Which of 14 crystals of three elements has a band gap of 10.85 eV, within 0.30 eV? To find out, I calculated the band gap for one candidate at a time. I used TASK in GPAW 26.7.0. A relaxation with PBE was done first. The calculations here use the resulting structures.

The mean atomic mass does not need to be calculated. The table lists it for every candidate.

| candidate | structure | mean atomic mass (u) |
|---|---|---|
| ZrSnO4 | Cmmm | 45.66 |
| YClO | P4/nmm | 46.79 |
| Ba2HfO4 | I4/mmm | 73.88 |
| Co3Sn2S2 | R-3m | 68.33 |
| Ga4InP5 | Imm2 | 54.86 |
| Pb2SeS | Pmm2 | 131.36 |
| GaAlSb2 | R3m | 85.06 |
| KLuS2 | R-3m | 69.55 |
| Mg2ZnO3 | P-3m1 | 27.00 |
| Cr2MoSi6 | C222 | 40.94 |
| Sc2GaN3 | P-3m1 | 33.61 |
| Li4ClF3 | Pm-3m | 15.03 |
| KNaCl2 | P-3m1 | 33.25 |
| ZnAl2O4 | spinel | 26.19 |

Among crystals of three elements, a higher mean atomic mass mostly goes with a smaller band gap. This is known from earlier results. It helps us choose the next candidate.

First, Sc2GaN3 is calculated. The result is 1.60 eV.

The result falls short of the target. The next crystal needs a lower mean atomic mass. Li4ClF3 fits this with 15.03 u. Its result is 11.02 eV.

The target of 10.85 eV is met within the tolerance. The search over crystals took two runs.